## Volume per atom among crystals of space group P2/m

In this part we want to find which of 9 crystals of space group P2/m has a volume per atom of 23.0 Å³, within 0.2 Å³. The volume per atom is calculated for one candidate at a time with r2SCAN+D3(BJ) in VASP 6.6.1. The known mean atomic mass values of the candidates are these:

\begin{tabular}{lr}
\hline
candidate & mean atomic mass (u) \\
\hline
W2SeS3 & 90 \\
HfTaTe2S2 & 113 \\
NbAlAs2I2 & 87 \\
PtSnTe2S2 & 106 \\
Ti2TaSnSe8 & 86 \\
HfSnSe4 & 102 \\
BiSbTe2Se & 133 \\
VPtTe4 & 126 \\
ZrHfTi2S8 & 52 \\
\hline
\end{tabular}

To pick candidates, we used a trend from earlier results for crystals of space group P2/m. There, a higher mean atomic mass mostly comes with a larger volume per atom.

We started with HfSnSe4, which gives 25.9 Å³.

The result is too high. Ti2TaSnSe8, with a mean atomic mass of 86 u, is a candidate with a lower mean atomic mass, and it gives 23.5 Å³.

This is too high, so next we tried a crystal with a lower mean atomic mass: ZrHfTi2S8, whose mean atomic mass is 52 u. It gives 20.8 Å³.

So the search stops here. To reach the target of 23.0 Å³, the mean atomic mass would need to lie between 52 u and 86 u, judging from our results and the rule behind the search. None of the untried candidates has a mean atomic mass in that window. The nearest result came from Ti2TaSnSe8, at 23.5 Å³.